Here we have 11 crystals of space group P2_1/m, and we look for one with a band gap of 3.83 eV, within 0.20 eV. The band gap is calculated for one candidate at a time with PBE in GPAW. Keep in mind that the structures were first relaxed with PBEsol, and only then were the values calculated with another method.

The mean atomic mass is already known for every candidate. Here it is:

| candidate | mean atomic mass (u) |
|---|---|
| MgSn3O4 | 56 |
| FeCo | 57 |
| HfSi2N4 | 42 |
| RbSO2F | 34 |
| Hf2SiSn | 126 |
| LiPdPt3 | 140 |
| CuAg2Sn | 99 |
| MgSnO2 | 44 |
| Bi4SeS5 | 108 |
| Zr2TiN3 | 45 |
| HfTiO4 | 48 |

Earlier results tell us something useful about crystals of space group P2_1/m: when the mean atomic mass is higher, the band gap is mostly smaller. This guides which candidate we pick.

We begin with CuAg2Sn, and the result is 0.00 eV.

Too low. So we look for a lower mean atomic mass and choose HfSi2N4, at 42 u. Its result is 2.28 eV.

The value is below the target. We move to a lower mean atomic mass and pick RbSO2F, with 34 u, which gives 4.12 eV.

Here the search comes to an end without a hit. To see why, look at the range: based on what we have computed and the rule behind the search, the mean atomic mass should sit between 34 u and 42 u. Every candidate still left lies outside it. Of the crystals we did compute, RbSO2F came closest, with 4.12 eV.